# Finding a target transverse speed of sound among crystals of four elements

Among 12 crystals of four elements, the question is which has a transverse speed of sound of 2.7 km/s, within 0.1 km/s. To answer it, candidates are calculated in turn with PET-OMat-S in UPET 0.3.1.

The following table collects the volume per atom of the candidates from earlier calculations.

```
candidate            volume per atom (Å³)
Hf3W3Mo2N8 (Pm)                      10.8
Sc3Al3Ga2Ru (P-62m)                  17.8
Hg2PdPt3Te6 (P-3m1)                  25.5
Y3Sc3FeP2 (Amm2)                     21.1
TiWMoC2 (R3m)                        11.8
AlGaBiP (Pmm2)                       26.6
ZrNbSiGe (R3m)                       18.8
V2NiSnO8 (C2/m)                      13.1
MnFe2Ni6Pd3 (Pmm2)                   12.4
ZnIn2Te2Se2 (Fmm2)                   32.0
BeCdSi2P4 (I-4)                      19.2
Si6Ge3Sn2C (Cm)                      21.4
```

To choose among the candidates, we use what earlier results for crystals of four elements show: a larger volume per atom mostly comes with a lower transverse speed of sound.

We begin with Hf3W3Mo2N8. Its transverse speed of sound comes out as 3.8 km/s. That is too high, so the next candidate has a larger volume per atom: BeCdSi2P4, with 19.2 Å³. It gives 3.9 km/s. This is a step in the wrong direction. For BeCdSi2P4 the volume per atom did not predict the result well, which shows that other factors matter too. The search goes on. Since the result lies above the target, we turn to a crystal with a larger volume per atom. This is ZnIn2Te2Se2, at 32.0 Å³, and it gives 1.7 km/s. A straight line through the last two results puts the target at a volume per atom of about 26.2 Å³. Of the candidates left, AlGaBiP comes nearest (26.6 Å³), and it gives 2.4 km/s. A linear estimate through the last two results gives a volume per atom of about 24.3 Å³. Next is Hg2PdPt3Te6, with 25.5 Å³, the closest among the remaining candidates. The result is 1.4 km/s. The rule of thumb fails for Hg2PdPt3Te6, whose result lies further from the target. Something besides the volume per atom plays a part, and the search continues. Since the result lies below the target, we turn to a crystal with a smaller volume per atom. This is Y3Sc3FeP2, at 21.1 Å³, and it gives 2.7 km/s. This crystal is the one that was looked for, so the search ends here.